The goal here is to find the strain along [001] under uniaxial stress at which Zr2HfTiO8 (I-42m) has a minimum direct gap of 5.865 eV, within 0.005 eV. We answer this with GLLB-SC, using GPAW. The structures used here come from an earlier relaxation with r2SCAN, not with the method of the present calculations. The runs can only be made at the following settings: -1.5, -0.75, 0, +0.75 and +1.5 %.

The first run, at 0 %, gives 5.845 eV. This is too low, and a single run does not show which way to go. So a second run is made at -1.5 %. It gives 5.785 eV. A straight line through the last two runs reaches the target at about +0.50 %. The nearest available setting is +0.75 %, which gives 5.867 eV. This meets the tolerance, and the search finishes.